Which of 12 films that contain silicon has a work function of 3.087 eV, to within 0.070 eV? We calculate the work function for one candidate at a time, using PBEsol in GPAW 26.7.0.

The mean nearest-neighbour distance of every candidate is already known from earlier calculations, and the values are collected in the following table.

```
candidate,crystal structure,film,mean nearest-neighbour distance (Å)
TiMoSi2(010),P-6m2,7.3 Å,2.508
IrSi(001),Pnma,6.3 Å,2.376
HfSi(100),Pnma,13.6 Å,2.551
SiC2(11-20),P-3m1,8.7 Å,1.606
BaSi2(11-20),–,"10 Å, Ba at the surface",2.723
TaSi3C4(11-20),P3m1,7.8 Å,1.866
Ta2W3MoSi3(010),–,"9 Å, Mo at the surface",2.510
PtIrSi2(010),Pmc2_1,6.0 Å,2.322
NbFeCoSi(110),F-43m,4.1 Å,2.359
Si3Ge3SnC(010),Cm,5.8 Å,2.183
Ta2Si(101),I4/mcm,5.8 Å,2.558
NbWSi3Ge(010),Amm2,4.6 Å,2.531
```

Earlier results for films that contain silicon show that mean nearest-neighbour distance and work function mostly move in opposite directions, so that a larger mean nearest-neighbour distance tends to go with a smaller value of work function. We use this to guide the choice among the candidates.

We start with Ta2Si(101), for which the calculation gives 3.994 eV. This is too high, so we turn to a crystal with a larger mean nearest-neighbour distance: BaSi2(11-20), whose mean nearest-neighbour distance is 2.723 Å. It gives 3.109 eV. This crystal is therefore the one we were looking for.